The question was at which share of Se replaced by S the lattice parameter b of Bi2Sb2Te3Se3 (single layer) comes to 7.259 Å, within 0.005 Å. We answered it with PBE calculations in GPAW. Calculations are available only at 0, 33.3, 66.7 and 100 %.

At 0 %, the first calculation gave 7.365 Å. Starting at the limit of the range, the first run gave too high a value. The remaining settings all lie on one side of it. Of these, 66.7 % comes next. Its run gives 7.283 Å. Drawing a straight line through the last two results gives about 86 % for the target. The closest setting available, 100 %, gave 7.258 Å. This lies within the tolerance of the target value. No further runs are needed.